Target: a minimum direct gap of 2.082 eV for WSeS (single layer), with a tolerance of 0.007 eV. We vary the strain along a shortest lattice vector under uniaxial stress and calculate each case with HSE06@PBE in GPAW. The crystal structures were relaxed beforehand with PBE, a different method from the one used here. Only 0, +0.75, +1.5 and +2.25 % are possible settings for a run here.

At 0 % the result is 2.178 eV. The first run used an end of the available range and gave a value above the target. Only settings on one side remain, so +0.75 % is run next. It gives 2.132 eV. A linear estimate through the last two runs points to about +1.57 %. We run the nearest setting, +1.5 %, and obtain 2.086 eV. That is inside the tolerance. No further runs are needed.